## Finding the strain along [111] under uniaxial stress that gives KTaO3 (cubic perovskite) the mean nearest-neighbour distance I want

To find the strain along [111] under uniaxial stress at which KTaO3 (cubic perovskite) has a mean nearest-neighbour distance of 2.1706 Å (within 0.0010 Å), I ran a series of rVV10 calculations with Quantum ESPRESSO. Runs are only possible at -4.5, -3, -1.5 and 0 %, so the answer has to come from one of those settings.

The search begins at -3 %, which gives 2.1625 Å. The value so far is too low, and since stretching a crystal usually moves its atoms apart, the next setting to try is 0 %, which gives 2.1787 Å. Drawing a straight line through the two most recent points puts the target near -1.5 %, so the next run is at -1.5 %, the closest setting available, and it yields 2.1704 Å. That falls within the tolerance, so no further runs are needed.